Find the biaxial strain in the (010) plane for which the volume per atom of Sc4AlN5 (Immm) equals 10.98 Å³, within 0.02 Å³. The calculations use PET-MAD-S 1.6 and run in UPET 0.3.1. Only the following settings can be computed: 0, +0.8, +1.6 and +2.4 %.

The first setting is 0 %. The value there is 10.71 Å³.

We have a value that is too low. It is known that stretching a crystal usually gives it more volume. This points to +0.8 % as the next setting. That run gives 10.84 Å³.

Fit a straight line to the last two points. The target falls at about +1.66 %. So the next run is at +1.6 %. It gives 10.97 Å³.

At +1.6 % we get 10.97 Å³. This is close enough to 10.98 Å³. In total we made three runs.

The next table sums up every run described above. The order is the order of the runs.

```
strain (%)  volume per atom (Å³)
0                          10.71
0.8                        10.84
1.6                        10.97
```